For 10 crystals that contain titanium, the question is which one reaches a transverse speed of sound of 4.5 km/s within 0.1 km/s. One candidate after another is calculated with r2SCAN, using the unnamed plane-wave code.

The following table lists the mean nearest-neighbour distance of each candidate, known from earlier calculations.

```
candidate     structure  mean nearest-neighbour distance (Å)
TiNbCu2            Pmmm                               2.6511
TiNiSi     half-Heusler                               2.3994
TiNiO3              R-3                               1.9005
Ti2VCN2          I4/mmm                               2.0781
Ti2NbC2N           I4mm                               2.1276
Ti3AlC            Pm-3m                               2.2561
TiPt3        Cu3Au type                               2.7724
TiWGe              I4mm                               2.7194
TiNbMoC2            R3m                               2.1311
Ti3Al2Mo3           R32                               2.5642
```

Previous results show a trend within crystals that contain titanium: a larger mean nearest-neighbour distance mostly goes with a lower transverse speed of sound. The search uses this to choose.

1. The search starts with Ti2NbC2N, whose transverse speed of sound is found to be 5.9 km/s.
2. A larger mean nearest-neighbour distance is needed after this high result, and TiNiSi, at 2.3994 Å, is calculated next, giving 4.5 km/s.

Since its value falls within the tolerance, this crystal is the one sought.